Which of 8 crystals of space group Pmn2_1 that contain sulfur has a minimum direct gap of 1.322 eV, within 0.030 eV? Candidates are calculated one after another with PBE+D3(BJ) in GPAW. The table lists the mean nearest-neighbour distance for each candidate, known from earlier calculations.

| candidate | mean nearest-neighbour distance (Å) |
|---|---|
| W2Se3S | 2.470 |
| VReTeS3 | 2.402 |
| CdHgS2 | 2.540 |
| WMoTe2SeS | 2.546 |
| WMoSe3S | 2.487 |
| W2SeS3 | 2.427 |
| SnSeS | 2.627 |
| AlGaS3 | 2.235 |

Within crystals of space group Pmn2_1 that contain sulfur, earlier results link a larger mean nearest-neighbour distance to a smaller minimum direct gap in most cases, which guides the choice of candidates. SnSeS comes first. Its minimum direct gap is 0.655 eV. The value is below the target. A candidate with a smaller mean nearest-neighbour distance, W2SeS3 at 2.427 Å, gives 1.336 eV. This is the crystal the search was looking for, found after two runs.